This search looks for the strain along [001] under uniaxial stress that brings the mean nearest-neighbour distance of HfNb2N3 (I4/mmm) to 2.179 Å. A deviation of up to 0.002 Å is accepted. All runs use PET-MAD-S 1.6 in UPET 0.3.1. Calculations could be carried out at -2, -1, 0, +1 and +2 % and at no other settings.

Run one is at 0 %, with a result of 2.193 Å. The result so far is too high. It is known that stretching a crystal usually moves its atoms apart. The next run therefore uses −2 %. It gives 2.166 Å.

The last two runs suggest, on a straight line, a setting of about −1.0 %. The closest available choice is −1 %, which gives 2.179 Å. This value meets the target of 2.179 Å within the tolerance. The search is complete.